# Candidates from crystals that contain tantalum with a prescribed maximum atomic spin moment

This section describes a search among 9 crystals that contain tantalum for a maximum atomic spin moment of 2.756 μB (tolerance 0.090 μB). Candidates were calculated sequentially with PBE in VASP. The crystal structures had previously been relaxed with PBEsol. The density of states near the Fermi level of each candidate, as known from earlier calculations, is listed in the table below.

| candidate | structure | DOS within 0.2 eV of the Fermi level (states/eV per atom) |
|---|---|---|
| TaFeGe2O6 | P4/mmm | 0.434 |
| Ca2TaFeO6 | P4/mmm | 0.289 |
| TiTa2VGe4 | P2/m | 0.691 |
| Ba2TaFeO6 | P4/mmm | 0.246 |
| TaCrC2 | R-3m | 0.490 |
| TaMnB4 | R3m | 0.402 |
| TaFeSn2O6 | P4/mmm | 0.341 |
| TiTaO4 | P-4m2 | 0.714 |
| TaFePb2O6 | P4/mmm | 0.306 |

The choice of the next candidate draws on earlier results for crystals that contain tantalum, in which a higher density of states near the Fermi level was mostly accompanied by a smaller maximum atomic spin moment.

We began with TaMnB4, obtaining a maximum atomic spin moment of 1.445 μB.

Being below the target, this result points to a lower density of states near the Fermi level. Ca2TaFeO6, with 0.289 states/eV per atom, was therefore calculated next and gives 2.385 μB.

A linear estimate from the two most recent results places the target near a density of states near the Fermi level of 0.244 states/eV per atom. The nearest remaining candidate is Ba2TaFeO6, with 0.246 states/eV per atom, which yields 3.402 μB.

Although the rule guiding the search, combined with the results of three runs, indicates that the desired crystal should have a density of states near the Fermi level of between 0.246 states/eV per atom and 0.289 states/eV per atom, none of the candidates still to be tried lies in that range, and the search therefore ends here. The value closest to the target of 2.756 μB was 2.385 μB, for Ca2TaFeO6.